The biaxial strain in the (0001) plane is sought at which the band gap of ZnCdSi2O6 (R3) comes to 5.231 eV, to within 0.030 eV. Runs use GLLB-SC with GPAW 26.7.0. Structures used here come from an earlier relaxation with r2SCAN. The answer is limited to the computed settings, which are 0, +1.5, +3 and +4.5 %.

Starting at +3 %, the run gives 4.956 eV.
Since the result falls short of the target and a single run cannot show the direction, +1.5 % is tried next. The result is 5.142 eV.
Continuing in the same direction, the run at 0 % gives 5.235 eV.
The result lies within the tolerance, and the search stops here.